### Which biaxial strain in the (010) plane gives the target mean nearest-neighbour distance in Ta3NbN4 (Imm2)

For Ta3NbN4 (Imm2), the mean nearest-neighbour distance is to be brought to 2.2381 Å within 0.0007 Å by choosing the biaxial strain in the (010) plane. Runs use PET-OMat-S in UPET 0.3.1. No setting other than -0.5, 0, +0.5 and +1 % can be run.

At 0 %, the first calculation gives 2.2330 Å. +0.5 % is tried next because the value so far is too low and stretching a crystal usually moves its atoms apart. The result is 2.2378 Å. This is close enough, and the search ends.